### Identification of a crystal with a target effective hole mass among crystals that contain sulfur

The aim was to find which of 12 crystals that contain sulfur has an effective hole mass of 0.265 mₑ to within 0.020 mₑ. Candidates were calculated one after another with the unnamed code at the r2SCAN level.

Below, the minimum direct gap known from earlier calculations is tabulated for each of the candidates.

| candidate | structure | minimum direct gap (eV) |
|---|---|---|
| Cd4Te2SeS | P3m1 | 0.579 |
| MgHg4S5 | I-4m2 | 0.383 |
| HfS2 | Pca2_1 | 1.770 |
| LaSc2S4Br | P4/mmm | 0.980 |
| FeTeS | Pmn2_1 | 0.931 |
| LiMg2InS4 | I-42m | 3.286 |
| ZnCdHgS3 | Imm2 | 1.051 |
| BaHgS2 | R-3m | 3.309 |
| ScInS2 | P6_3/mmc | 1.614 |
| TiS2 | Pca2_1 | 0.692 |
| ZnCd5SeS5 | P31m | 1.575 |
| AlGaIn2S6 | R3 | 1.690 |

Among crystals that contain sulfur, a larger minimum direct gap has been found in earlier results to go mostly with a larger effective hole mass, and the selection was guided accordingly.

1. For ZnCdHgS3, the first candidate, the effective hole mass was calculated as 0.296 mₑ.
2. Since the value exceeded the target, FeTeS, with a smaller minimum direct gap of 0.931 eV, was calculated next, yielding 0.762 mₑ.
3. The value for FeTeS runs against the assumed trend and lies further from the target, which shows that more than the minimum direct gap is involved. Further candidates were considered. A crystal with a smaller minimum direct gap was required, since the result was too high. For MgHg4S5, with 0.383 eV, the calculation yielded 0.171 mₑ.
4. According to a linear estimate, the target corresponded to a minimum direct gap of about 0.470 eV. The next candidate was Cd4Te2SeS (0.579 eV), which gave 0.254 mₑ.

Since this result lies within the tolerance, the search was concluded with this crystal.